Progress on matching a set minimum direct gap among crystals with the zinc-blende structure

Our aim was to identify, among 14 crystals with the zinc-blende structure, a crystal with a minimum direct gap of 5.1 eV to within 0.2 eV. Each candidate's minimum direct gap was calculated in turn with r2SCAN in Quantum ESPRESSO. The structures used here were relaxed beforehand with PBEsol. Below, each candidate appears with its mean atomic mass, which was available from the outset.

| candidate | mean atomic mass (u) |
|---|---|
| SiC | 20 |
| BeO | 13 |
| CdS | 72 |
| AgCl | 72 |
| AlP | 29 |
| RbBr | 83 |
| ZnS | 49 |
| CuCl | 49 |
| ZnO | 41 |
| AlN | 20 |
| CuI | 95 |
| BP | 21 |
| CuBr | 72 |
| YP | 60 |

Among crystals with the zinc-blende structure, a higher mean atomic mass has generally gone together with a smaller minimum direct gap in earlier results, so the search was steered accordingly.

The search opened with RbBr, which gave 4.7 eV. The result was too low. We therefore chose a candidate with a lower mean atomic mass, CdS with 72 u, and obtained 1.4 eV. The calculation for CdS did not follow the rule of thumb and led away from the target, so the mean atomic mass cannot be the whole story. We pressed on with the remaining candidates. As that fell short of the target, AlP followed, a crystal with a lower mean atomic mass (29 u), and it gave 3.8 eV. This is too low, so we turned next to a crystal with a lower mean atomic mass, namely BeO, whose mean atomic mass is 13 u. It gave 8.4 eV. A straight line through the last two results puts the target at a mean atomic mass of about 24 u. Of the remaining candidates, BP comes nearest with 21 u, and it gave 3.6 eV. That was lower than wanted, so the search continued with SiC, which has a lower mean atomic mass at 20 u. Its result was 5.1 eV. With this result the sought crystal had been found, and no further candidates were examined.